**Searching over thickness of a film with (110) faces for a target minimum direct gap in MgO (rock salt)**

Our question: at what thickness of a film with (110) faces does the minimum direct gap of MgO (rock salt) reach 1.28 eV, within 0.04 eV? We answer it with PBEsol calculations in GPAW 26.7.0. All structures had already been relaxed with PBE. The calculations here used those structures. The available settings are 4.5, 10.5, 16.5 and 22.5 Å. No values in between can be computed here.

First try: 22.5 Å. This gives 2.11 eV. The first run sat at the edge of the available settings. Its result was too high, so every remaining candidate lies on one side. We try 10.5 Å and get 1.99 eV. We are closer, yet not there. Going further, to 4.5 Å, we get 1.27 eV. The result lies within the tolerance. The search is over after three runs.